The target is a Fermi velocity of 9.203 ×10⁵ m/s for AlCu (P4/mmm), with a tolerance of 0.010 ×10⁵ m/s. The setting varied is strain along [110] under uniaxial stress. Each run is a PBEsol calculation in Elk. The settings that can be computed are -2.25, -1.5, -0.75 and 0 %.

The search starts at 0 %. The result there is 9.377 ×10⁵ m/s. The first run sat at the edge of the available settings. It came out too high. Settings on only one side are left to try. The run with -0.75 % gives 9.282 ×10⁵ m/s. The next setting comes from a straight line through the last two runs, which gives about -1.37 %. The nearest available choice is -1.5 %. The run there gives 9.201 ×10⁵ m/s. That is within the allowed distance from 9.203 ×10⁵ m/s. The search is complete.